Looking through crystals of space group C2 for a target band gap

The question was which of 13 crystals of space group C2 comes to a band gap of 3.41 eV, within 0.20 eV. I calculated the band gap one candidate at a time with PBE in Quantum ESPRESSO 7.5.

From earlier calculations, the mean nearest-neighbour distance of each candidate is already known, as the table below shows.

\begin{tabular}{lr}
\hline
candidate & mean nearest-neighbour distance (Å) \\
\hline
Ta3Si4Ge2 & 2.60 \\
HfSiGe2O8 & 1.72 \\
Zn2CdO3 & 2.04 \\
Si3SnO8 & 1.66 \\
In3Ag7 & 2.95 \\
Ti2Ta3NbC6 & 2.20 \\
Bi2AsPO8 & 1.74 \\
Si4GeSnO12 & 1.66 \\
Li8V2SbAsO12 & 2.00 \\
TiTaSi3Ge & 2.57 \\
Na2AlGaSi4O12 & 1.74 \\
Hf3GeO8 & 1.86 \\
Cs2BiAsO4 & 2.22 \\
\hline
\end{tabular}

The choice was guided by earlier results for crystals of space group C2, where those with a larger mean nearest-neighbour distance mostly have a smaller band gap.

The search began with Ti2Ta3NbC6, at 0.00 eV.

Since the result was below the target, I moved to Si3SnO8, with a smaller mean nearest-neighbour distance of 1.66 Å, and got 3.49 eV.

That matches 3.41 eV, so this crystal is the one the search was after.